We search among 12 crystals of four elements for a crystal with a maximum zone-centre phonon frequency without LO shift of 340.53 cm⁻¹, within 9.00 cm⁻¹. We calculate the maximum zone-centre phonon frequency without LO shift for one candidate at a time with vdW-DF-cx in SIESTA 5.4.2. The table below gives the bulk modulus of every candidate from earlier calculations.

| candidate | bulk modulus (GPa) |
|---|---|
| ZnPbSeS (R3m) | 70.78 |
| Al3CuP2Te2 (P-4m2) | 67.95 |
| LiBiSO (P4/nmm) | 71.64 |
| LiMgPdSn (F-43m) | 75.04 |
| Ga3InTe2Se2 (P3m1) | 26.41 |
| GaIn3Sb2As2 (R3m) | 48.33 |
| Sc2GaInS6 (R3) | 83.62 |
| LiHfAlPd (F-43m) | 124.52 |
| KNaAl2Te4 (I422) | 24.61 |
| CdHgSeS (P3m1) | 63.22 |
| CdSn2Se2S (P3m1) | 61.94 |
| RbSr3AsSe2 (P4/mmm) | 34.16 |

In earlier results for crystals of four elements, crystals with a higher bulk modulus mostly show a higher maximum zone-centre phonon frequency without LO shift. The search relies on this trend.

GaIn3Sb2As2 comes first, with a calculated maximum zone-centre phonon frequency without LO shift of 216.69 cm⁻¹. To bring the value up, we move to Sc2GaInS6, which has a higher bulk modulus (83.62 GPa). Its result is 344.18 cm⁻¹. This crystal is therefore the one we look for, and the search ends.